### Which of the crystals of space group P4/mmm has the wanted maximum zone-centre phonon frequency without LO shift

Candidates are 12 crystals of space group P4/mmm. Want maximum zone-centre phonon frequency without LO shift at 242.07 cm⁻¹, within 20.00 cm⁻¹. PET-MAD-S 1.6 in UPET, one at a time.

Each candidate already has a calculated volume per atom. The values are below.

| candidate | volume per atom (Å³) |
|---|---|
| YSc2N3 | 12.53 |
| CdPbCl4 | 25.78 |
| Sc2BN3 | 10.36 |
| LiCu4As2P | 18.85 |
| Hf3TaC4 | 12.09 |
| Hg2Pt | 22.31 |
| Ca3PbF8 | 14.44 |
| KWN2F | 13.17 |
| Ti3Al2W | 16.08 |
| TlPt5Pb | 18.53 |
| InPt6Bi | 16.94 |
| Sr6SiSN2 | 26.30 |

For crystals of space group P4/mmm, a larger volume per atom mostly goes with a lower maximum zone-centre phonon frequency without LO shift. That is from earlier results. We use it to pick the next candidate. First candidate: KWN2F. Maximum zone-centre phonon frequency without LO shift: 510.28 cm⁻¹. The value is too high. With a larger volume per atom of 18.85 Å³, LiCu4As2P is next and gives 508.03 cm⁻¹. Over target, so larger volume per atom next. Candidate CdPbCl4, volume per atom 25.78 Å³. Result: 235.45 cm⁻¹. The crystal we looked for is found. The search ends.